# Searching films with (100) faces for a given ionisation energy

This section looks for one among 9 films with (100) faces with an ionisation energy of 7.576 eV, within 0.080 eV. Candidates are calculated one at a time with PBEsol in Quantum ESPRESSO 7.5. For each candidate, the band gap is already known from earlier calculations. The following table gives these values.

```
candidate        crystal structure    film  band gap (eV)
Al2GaN3(100)                Cmc2_1  14.1 Å           2.78
BiSbSe3(100)                  Pnma   5.8 Å           0.86
YTaO4(100)                    P2_1   5.1 Å           3.00
ZnCd2Hg2S5(100)               Imm2   8.1 Å           1.13
GaCu2BS4(100)                  I-4   7.6 Å           1.23
LaTeF(100)                  P4/nmm   8.5 Å           1.43
GaInO3(100)                   C2/m   6.3 Å           1.97
HfSiO4(100)                 P4/nbm   7.5 Å           4.07
HfTiO4(100)                   P2_1   9.7 Å           2.37
```

For films with (100) faces, a larger band gap mostly goes with a higher ionisation energy. The search uses this as a guide.

The first candidate is GaInO3(100). Its ionisation energy comes out as 6.826 eV.

The value is too low. So the search moves to a larger band gap. The next candidate is YTaO4(100) (3.00 eV), which gives 6.767 eV.

The result for YTaO4(100) moved away from the target. This goes against the rule of thumb. So the band gap is not all that counts. The search goes on. Since the result is below the target, we look for a larger band gap. HfSiO4(100), at 4.07 eV, gives 7.527 eV.

So this crystal meets the target of 7.576 eV. The search stops.